The question is which biaxial strain in the (0001) plane gives Ga3InSe2S2 (P3m1) a band gap of 0.60 eV, allowing 0.04 eV. It is settled by PBE+D3(BJ) calculations in GPAW 26.7.0. Of all possible settings, only 0, +1, +2 and +3 % are covered by calculations.

A first calculation at +1 % returns 0.73 eV. The result exceeds the target. To find the direction, a second run follows at +2 % and yields 0.53 eV. Settings +1 % and +2 % sit next to each other, and their results enclose 0.60 eV without either falling within the tolerance. Closest is +2 %, giving 0.53 eV. A linear estimate puts the target at about +1.7 %.